At which biaxial strain in its plane does the band gap of GeSe (single layer) come to 0.940 eV, within 0.010 eV? Calculations with PBEsol+SOC in GPAW 26.7.0 answer this. The geometries rest on a prior relaxation with PBEsol, a different method from the one used for the values. Only the settings 0, +0.75, +1.5 and +3 % are available for this search.

The initial setting is 0 %, and the result is 0.839 eV. The first result, from a setting at the end of the range, lies below the target. The remaining settings all lie on one side, and the search picks +0.75 % from them. This run returns 0.942 eV. The run at +0.75 % meets the target of 0.940 eV with 0.942 eV, after two runs in all.